The question was at which biaxial strain in the (100) plane the band gap of Si3Ge3N8 (Cc) would reach 3.463 eV, within 0.005 eV. Calculations with WC in SIESTA were used to answer it. The crystal structures had been relaxed beforehand with PBEsol. Only the settings -1.5, -1, -0.5 and 0 % were open to calculation.

At 0 %, the first calculation yielded 3.363 eV. The opening run sat at the limit of the available settings and fell short of the target. With every remaining setting lying on one side, -1 % followed and gave 3.439 eV. A linear estimate from the last two runs placed the target near -1.32 %. The run was made at the nearest available setting, -1.5 %, and gave 3.460 eV. This lay within the tolerance of the target, and the search ended there after three runs.